The aim is to find the pressure at which the c-axis lattice thermal conductivity at 300 K of ScGaN2 (R-3m) reaches 14.68 W/(m K), within 0.80 W/(m K). Calculations with PBEsol in VASP 6.6.1 are used to answer this. Runs can be carried out at 0, 4, 8 and 16 GPa, and at no other settings.

A first calculation is made at 0 GPa and gives 9.02 W/(m K). Because the opening run at the extreme end of the range already produced a value below the target, the search could move in one direction only. At 4 GPa the result was 11.07 W/(m K). The last two runs, joined by a straight line, point to roughly 11.0 GPa. Since 8 GPa is the nearest setting available, it is calculated next and gives 13.14 W/(m K). Although the last step went the right way, it fell short, so the next run is made further on at 16 GPa. It yields 17.11 W/(m K). The target 14.68 W/(m K) falls between the results for 8 GPa and 16 GPa, which are adjacent settings. Both miss the tolerance. Closest: 8 GPa, at 13.14 W/(m K). A straight line between the two results crosses the target near 11.1 GPa.